The question for SnSiO4 (Pmmm) is at which pressure its volume per atom reaches 9.61 Å³, within 0.04 Å³. We answer it with PET-OMat-S calculations in UPET. The settings available for runs are 0, 5, 10 and 20 GPa, and only those.

At 0 GPa, the first result is 10.44 Å³. So far the result is too high. We know that pressure lowers the volume per atom, so that points to 5 GPa as the next setting. It gives 10.19 Å³.

A straight line through the last two runs reaches the target at about 16.6 GPa. The nearest available setting is 20 GPa, which gives 9.63 Å³. That is inside the tolerance, so the search stops here after three runs.